**Finding the pressure that gives AlGa3B2N6 (Cm) a chosen volume per atom**

Calculations with r2SCAN in VASP 6.6.1 are used to find the pressure at which the volume per atom of AlGa3B2N6 (Cm) comes to 9.158 Å³, within 0.020 Å³. The choice is limited to 0, 2.5, 5 and 10 GPa, since these are the only settings at which runs can be made.

Starting at 0 GPa, the calculation gives 9.343 Å³. Here the value is too high, and pressure lowers the volume per atom. This points to 5 GPa as the next setting, which yields 9.148 Å³. Since this falls within the tolerance, the search is complete after two runs.